Which of 13 crystals of four elements has a volume per atom of 16.67 Å³, to within 0.50 Å³? We calculate the volume per atom with PBEsol in VASP, one candidate at a time.

Each candidate's mean atomic mass is already available. The table below collects these values.

\begin{tabular}{lrr}
\hline
candidate & structure & mean atomic mass (u) \\
\hline
HgPbTeSe & P3m1 & 153.6 \\
CoAuSi2As2 & R3m & 77.0 \\
ZrPtRuSi2 & I-4m2 & 88.7 \\
Al4FeHgSe8 & F-43m & 71.2 \\
Zr3Hf2Ti3Si8 & Pmm2 & 62.4 \\
SiGeSn2O8 & Cmm2 & 38.8 \\
SiGeSn2O8 & P-1 & 38.8 \\
Nb2CuAuSi4 & P-4m2 & 69.8 \\
MgTi4ZnS8 & F-43m & 38.4 \\
TiGaFeCo & F-43m & 58.1 \\
LiLaTi2O6 & P4/mmm & 33.8 \\
ZrTi2NbSi4 & Pmmm & 49.0 \\
TaReMoP3 & Amm2 & 92.7 \\
\hline
\end{tabular}

Earlier results for crystals of four elements show that those with a higher mean atomic mass mostly have a larger volume per atom. We use this to guide the choice.

1. The first candidate is SiGeSn2O8 (P-1), and its volume per atom comes out as 10.29 Å³.
2. The value lies below the target. Moving to a higher mean atomic mass, we calculate Al4FeHgSe8, whose mean atomic mass is 71.2 u, and get 21.76 Å³.
3. Joining the last two results by a straight line, we expect the target at a mean atomic mass near 56.8 u. The closest remaining candidate is TiGaFeCo (58.1 u), which gives 11.76 Å³.
4. A straight line through the last two results puts the target at a mean atomic mass of about 64.5 u. Among the crystals left, Zr3Hf2Ti3Si8 comes nearest, with 62.4 u, and it gives 16.37 Å³.

This value is within the tolerance, so this crystal is the one we wanted.